Among 15 crystals of four elements, one is sought whose mean nearest-neighbour distance equals 2.8123 Å to within 0.0300 Å. Calculations with MACE-MPA-0 in MACE are made for a single candidate at a time. The candidates, with their previously known mean atomic masses, are these:

| candidate | structure | mean atomic mass (u) |
|---|---|---|
| ZrTa2SiC2 | P-3m1 | 84.2 |
| NiIrRu2Ge2 | P-4m2 | 99.7 |
| Ag2Au3Pt4Sn3 | P-3m1 | 161.9 |
| Zr2HfTiO8 | I-4 | 44.7 |
| Sc2P3H3O9 | P6_3/m | 19.4 |
| Fe2GeSeS2 | Pc | 54.6 |
| ZrHfNb2O8 | Pmm2 | 48.6 |
| LaInTeO | R3m | 99.3 |
| YGaIn2N4 | I4/mmm | 55.5 |
| Ba2ZrGeO6 | P4/mmm | 53.5 |
| BaGe3SnO9 | P-6c2 | 44.1 |
| MgGaInO4 | R3m | 39.0 |
| LaYAl2O6 | R32 | 37.8 |
| MnFeCoNi2 | Pm | 57.4 |
| SrLiIn3P4 | P-43m | 62.5 |

Earlier results for crystals of four elements show that those with a higher mean atomic mass mostly have a larger mean nearest-neighbour distance, and this guides the choice of candidates. Starting with MnFeCoNi2 gives a mean nearest-neighbour distance of 2.4831 Å. The result lies below the target. The next choice, LaInTeO, has a higher mean atomic mass of 99.3 u and gives 2.6711 Å. Since the result is below the target, NiIrRu2Ge2 is chosen next for its higher mean atomic mass of 99.7 u. Its result is 2.4509 Å. Contrary to expectation, NiIrRu2Ge2 takes the value further from the target, which shows that the mean atomic mass does not determine everything. The search goes on. With the value below the target, a candidate with a higher mean atomic mass is needed, and Ag2Au3Pt4Sn3 (161.9 u) gives 2.7923 Å. With this the search is complete after four runs: this is the crystal required.